## Search for the biaxial strain in the (001) plane that sets the volume per atom of ScS (rock salt)

This section searches for the biaxial strain in the (001) plane that gives ScS (rock salt) a volume per atom of 17.959 Å³, with a tolerance of 0.050 Å³. All runs use MACE-MPA-0, as implemented in MACE 0.3.16. Calculations are available only at -1, 0, +1 and +2 %.

The search begins at 0 %, with a result of 17.615 Å³. The value so far is too low. Since stretching a crystal usually gives it more volume, the next setting is +2 %, which gives 18.254 Å³.

A straight line through the two latest runs meets the target at roughly +1.1 %. The next run is therefore at +1 %, the nearest available setting, giving 17.933 Å³. The result lies within the tolerance, so the search stops here.

Below, the runs described in this section are listed in the order of execution.

```
strain (%)  volume per atom (Å³)
0                         17.615
2                         18.254
1                         17.933
```